Tuning the volume per atom of TaNbN2 (C2) by strain along [100] under uniaxial stress

The question addressed is which strain along [100] under uniaxial stress gives TaNbN2 (C2) a volume per atom of 10.745 Å³ to within 0.010 Å³. The answer comes from a series of revTPSS calculations in VASP. No runs can be made between the listed settings, which are -3.6, -2.4, -1.2 and 0 %.

Starting at 0 %, the workflow obtains 10.920 Å³. The latest result is too high. The next setting is taken from the side indicated by the fact that stretching a crystal usually gives it more volume, so the search proceeds to -1.2 %, where the value is 10.844 Å³. From the last two points, a linear estimate places the target at roughly -2.8 %. The run at -2.4 %, the closest setting on offer, returns 10.771 Å³. Since the last change helped but fell short, the setting is pushed further to -3.6 %. The result there is 10.699 Å³. Because the results for the neighbouring settings -3.6 % and -2.4 % bracket the target of 10.745 Å³ without either lying within the tolerance, no setting is selected. The nearer one is -2.4 %, which gives 10.771 Å³. A straight line through both results meets the target at approximately -2.8 %.